**Finding the strain along [1-100] under uniaxial stress at which Cs2O (R-3m) reaches a target transverse strain**

At what strain along [1-100] under uniaxial stress is the transverse strain of Cs2O (R-3m) -0.556 %, to within 0.080 %? We find out with PBE calculations in VASP. Runs are possible only at -3, -1.5, +1.5 and +3 %.

The first run, at +3 %, gives -0.770 %. The value so far is too low. Since a crystal that is stretched in one direction usually shrinks across it, the next run uses +1.5 %. It gives -0.383 %. +1.5 % and +3 % sit next to each other in the list of settings. Their results enclose -0.556 %, but each misses it by more than the tolerance. The search stops here with +1.5 % as the closest, at -0.383 %. A straight line between the two points crosses the target near +2.2 %.